The aim here is an in-plane stress of 1.340 GPa for Pb3SeS2 (P-3m1), accurate to 0.100 GPa, and the setting to vary is the biaxial strain in the (0001) plane. All runs use LDA in VASP. The calculations are limited to a fixed set of settings, namely -1.6, -0.8, +0.8 and +1.6 %, and no values in between are available.

The first run, at -0.8 %, gives -0.703 GPa.

The value so far is too low. Since more stretching needs more tensile stress, the next setting should lie on the side this indicates, and so we take +1.6 %, which gives 1.271 GPa.

That meets the tolerance, and we can stop after two runs.